## Finding the share of Si replaced by Ge at which PdSi (Pnma) reaches a target lattice parameter b

Calculations with MACE-MPA-0 in MACE determine at which share of Si replaced by Ge the lattice parameter b of PdSi (Pnma) reaches 3.4509 Å within 0.0100 Å. The accessible settings are limited to 0, 25, 50, 75 and 100 %.

The first run, at 25 %, gives 3.3743 Å. This falls short of the target, and a single point does not show which way to move. A run at 0 % gives 3.3393 Å. A straight line through the last two runs reaches the target at about 80 %. The nearest available setting, 75 %, gives 3.4751 Å. From a straight line through the last two results, the target lies at about 62 %. We run at 50 %, the nearest setting available, and obtain 3.4248 Å. Neither 50 % nor 75 %, which are neighbours among the available settings, gives a result within tolerance, although the target 3.4509 Å lies between their results. Of the two, 75 % is closer, with 3.4751 Å. A linear estimate places the target at about 63 %.